Search across 10 crystals of space group P4/mbm. Target density of states near the Fermi level: 0.269 states/eV per atom ± 0.020 states/eV per atom. Each candidate is run with PBE in VASP.

Earlier calculations supply volume per atom for all candidates, listed below.

| candidate | volume per atom (Å³) |
|---|---|
| TaNb2B2 | 12.745 |
| Hf2Ni2Sn | 16.989 |
| Hf2AlNi2 | 16.087 |
| Zr2FeB2 | 12.700 |
| Y2AgGe2 | 21.906 |
| Ce2InNi2 | 20.761 |
| Zr2InNi2 | 17.434 |
| La2InCu2 | 24.610 |
| Nb3Ga2 | 16.935 |
| Zr2InAu2 | 20.948 |

The choice follows a trend seen before in crystals of space group P4/mbm. A larger volume per atom there mostly means a higher density of states near the Fermi level. Run 1, Zr2InAu2: 0.630 states/eV per atom. Result too high. Next candidate Zr2InNi2, volume per atom 17.434 Å³, smaller than before. Result 0.664 states/eV per atom. Against expectation, Zr2InNi2 lands further from the target. So volume per atom is not the only factor. Result too high. Next candidate TaNb2B2, volume per atom 12.745 Å³, smaller than before. Result 0.275 states/eV per atom. Target met. This crystal ends the search after three runs.